Using PBE in the unnamed code, we look through 12 crystals that contain magnesium one by one for a volume per atom of 17.5 Å³, within 0.5 Å³. Below, each candidate is listed with its known mean atomic mass.

| candidate | mean atomic mass (u) |
|---|---|
| Mg6NbSi (Amm2) | 33 |
| Mg3NbO2 (P-6m2) | 33 |
| Mg2GeN3 (Cmc2_1) | 27 |
| Mg2SO (R-3m) | 24 |
| MgZn4O (P4/nmm) | 50 |
| Mg3Hf (Pmm2) | 63 |
| Y3Mg2I2 (P6/mmm) | 81 |
| MgSnO4 (P6/mmm) | 35 |
| Mg2SnO3 (R-3m) | 36 |
| Mg3TiB4 (Im-3m) | 21 |
| Mg3GeN (P6/mmm) | 32 |
| Mg2OsH6 (Fm-3m) | 27 |

For crystals that contain magnesium, previous results suggest that the volume per atom is usually larger when the mean atomic mass is higher. This steers the search. Starting with Mg3TiB4, the result is 11.5 Å³. Since the value is too low, a crystal with a higher mean atomic mass comes next. That is Mg2SnO3, at 36 u, and it yields 11.8 Å³. Too low, then, so we look for a higher mean atomic mass and pick Mg3Hf (63 u). The result is 21.8 Å³. The last two results, taken on a straight line, reach the target at a mean atomic mass of approximately 51 u. The candidate closest to this value is MgZn4O (50 u), for which the result is 13.9 Å³. The search has ended without a match. Going by the results so far and the rule that guided the search, the crystal we are after should have a mean atomic mass between 50 u and 63 u, but none of the untried candidates falls in that range. The nearest result was for MgZn4O, at 13.9 Å³.